At which pressure does the density of Si5Ge2Sn (P3m1) reach 3.86 g/cm³, within 0.01 g/cm³? Calculations with PET-OMat-S in UPET answer the question. Calculations are available only at 0, 2, 4 and 6 GPa.

The search begins at 0 GPa, which gives 3.67 g/cm³.

The value found up to this point is too low. Pressure raises the density, so the search moves to 4 GPa, where the result is 3.87 g/cm³. The target is reached within the tolerance, and the search finishes here.